## Searching crystals that contain zirconium for a given mean nearest-neighbour distance

This entry searches 11 crystals that contain zirconium for one with a mean nearest-neighbour distance of 2.003 Å, within 0.040 Å. Each candidate is calculated in turn with PET-OMAD-S in UPET.

Each candidate's mean atomic mass is already available, as listed here.

| candidate | mean atomic mass (u) |
|---|---|
| Zr2TiOs3 (P-3m1) | 133.50 |
| ZrHf3 (Imm2) | 156.67 |
| ZrHf3N4 (P-6m2) | 85.34 |
| BaSrZr2O6 (Amm2) | 50.34 |
| ZrB12 (Fm-3m) | 17.00 |
| Zr2Fe (I4/mcm) | 79.43 |
| Ba2ZrHfS6 (P2_1/c) | 73.67 |
| ZrNb2PdSi4 (Pm) | 61.97 |
| ZrSi2GeO8 (Pm) | 29.00 |
| ZrHfCN (I-4m2) | 73.93 |
| ZrNb3Mo2N6 (P3m1) | 53.82 |

As a guide, earlier results show that crystals that contain zirconium with a higher mean atomic mass mostly have a larger mean nearest-neighbour distance.

1. The search starts with ZrNb2PdSi4, which gives 2.508 Å.
2. That is above the target. Next comes ZrSi2GeO8, with a lower mean atomic mass of 29.00 u, and it gives 1.837 Å.
3. The last two results, joined by a straight line, suggest a mean atomic mass of about 37.16 u. Next is therefore BaSrZr2O6, at 50.34 u, the nearest remaining candidate, giving 2.203 Å.

Here the search comes to an end. Going by the rule that guided it and the results in hand, the crystal being sought would have a mean atomic mass between 29.00 u and 50.34 u. None of the candidates still untried falls there. For reference, the closest result was 1.837 Å, obtained for ZrSi2GeO8.